Calculations with LDA in SIESTA 5.4.2 are used to find the pressure at which ZrWMo2Te6Se2 (Pm) has a mean nearest-neighbour distance of 2.649 Å. A deviation of up to 0.002 Å is accepted. The available settings are 0, 2, 4 and 8 GPa, and no others can be run.

The first run, at 4 GPa, gives 2.641 Å. So far the result is too low. It is known that pressure usually brings the atoms closer together. This points to 2 GPa as the next setting, which gives 2.649 Å. This is within the tolerance. The search is complete.